Runs with PBEsol in VASP search for the shear strain between [001] and [100] that brings the mean nearest-neighbour distance of CoNiSi4 (P4/nmm) to 2.292 Å, within 0.001 Å. The available settings are 0, +1.8, +3.6 and +5.4 %, and nothing in between can be run.

A first calculation at +3.6 % returns 2.278 Å. That is too low. One run cannot show which way to go, so a second one follows at +1.8 %. It gives 2.285 Å. Drawing a straight line through the last two results puts the target at about 0.0 %. The run at 0 %, the nearest setting, gives 2.292 Å. That meets the target: 0 %, with 2.292 Å, after three runs.